The aim is to find, among 10 crystals of four elements, one with an elastic constant C13 of 18.63 GPa, within 3.00 GPa. Candidates are calculated one at a time with LDA in VASP. Earlier calculations give the volume per atom for each candidate, as listed below.

| candidate | volume per atom (Å³) |
|---|---|
| TaNbB2O8 (I-4m2) | 8.670 |
| Cs4WTeO6 (P3) | 24.975 |
| ZrGe2SnO6 (P4/mmm) | 13.005 |
| BaSn2PbO6 (P4/mmm) | 13.490 |
| MgZnSi2O6 (R3) | 8.705 |
| AlCuSeS (R3m) | 19.229 |
| CsKHI (P4mm) | 39.172 |
| NaTaSeS (P-6m2) | 18.067 |
| Sr2HfTiO6 (P4mm) | 12.540 |
| KAg2BN2 (I4/mmm) | 13.977 |

For crystals of four elements, earlier results indicate that the elastic constant C13 is mostly lower where the volume per atom is larger, which informs the choice of candidate.

For the first candidate, MgZnSi2O6, the result is 100.41 GPa. Cs4WTeO6 follows, as its volume per atom of 24.975 Å³ is larger and the last result was too high. The result is 17.72 GPa. This matches the target of 18.63 GPa within the tolerance, and after two runs the crystal sought has been found.